This search determined the strain along [110] under uniaxial stress at which the volume per atom of Ti3AlB (Pm-3m) equalled 15.374 Å³ within 0.020 Å³, using PBE in CP2K. Only the settings -3.6, -2.4, -1.2 and 0 % were open to calculation.

A first calculation at 0 % yielded 15.596 Å³. The value so far was too high. Since stretching a crystal usually gives it more volume, the next run used -1.2 %, which gave 15.491 Å³.

A linear estimate from the last two runs gave about -2.5 %, and the calculation was therefore made at -2.4 %, the nearest setting, yielding 15.388 Å³. This was within the tolerance, and the search ended.

Each of the runs described above appears in the table below, in the order in which it was made.

| strain (%) | volume per atom (Å³) |
|---|---|
| 0 | 15.596 |
| -1.2 | 15.491 |
| -2.4 | 15.388 |